# Locating the strain along [0001] under uniaxial stress at which Al3GaIn2N6 (P31m) reaches the wanted minimum direct gap

Goal: find the strain along [0001] under uniaxial stress at which the minimum direct gap of Al3GaIn2N6 (P31m) reaches 1.331 eV, within 0.020 eV. We run PBE calculations in VASP. We can run the calculations only at -2.4, -1.2, 0, +1.2 and +2.4 %.

We begin with 0 %, which yields 1.418 eV. That is too high, and one run does not show which way to go. A second run at −1.2 % gives 1.508 eV.

From the last two runs a straight line gives roughly +1.2 %. We take +1.2 % as the nearest setting. Result: 1.320 eV. That lies close enough to 1.331 eV, and the search ends after three runs.